**Search among point defects in crystals that contain arsenic for a crystal with a prescribed change in volume per atom**

It was to be determined which of 9 point defects in crystals that contain arsenic has a change in volume per atom of -3.63 % within 0.10 %. Candidates were calculated one after the other using the unnamed plane-wave code at the r2SCAN level.

From earlier calculations, the following values of distance to the site's neighbours are available for the candidates.

| candidate | crystal structure | defect | mean distance to neighbours (Å) |
|---|---|---|---|
| BeSnAsP | Cc | B-doped, cell of 32 atoms | 2.07 |
| AlGa3As2P2 | Cm | Ge-doped, cell of 32 atoms | 2.47 |
| Al3B2AsP4 | R3m | O-doped, cell of 40 atoms | 2.26 |
| MgSnAsP | I2_12_12_1 | Ga-doped, cell of 32 atoms | 2.43 |
| Al2CuAsSe2 | I-4m2 | Br-doped, cell of 30 atoms | 2.73 |
| Al4Ga2As3P3 | P3m1 | Be-doped, cell of 48 atoms | 2.26 |
| CaCuAs | P6_3/mmc | Ge-doped, cell of 24 atoms | 2.37 |
| CuAsS | Pnma | N-doped, cell of 24 atoms | 1.93 |
| ZnSnAs2 | I-42d | Se-doped, cell of 32 atoms | 2.65 |

In earlier results for point defects in crystals that contain arsenic, candidates with a larger distance to the site's neighbours mostly showed a larger change in volume per atom as well. The search is directed accordingly.

Ga-doped MgSnAsP was calculated first, yielding a change in volume per atom of -1.36 %. Since the last result was too high, a candidate with a smaller distance to the site's neighbours was taken. For B-doped BeSnAsP (2.07 Å), -1.36 % was obtained. The value exceeds the target. Accordingly, N-doped CuAsS, whose distance to the site's neighbours is smaller at 1.93 Å, was calculated next and yielded -3.67 %. This crystal is therefore the one that was sought, and the search is ended.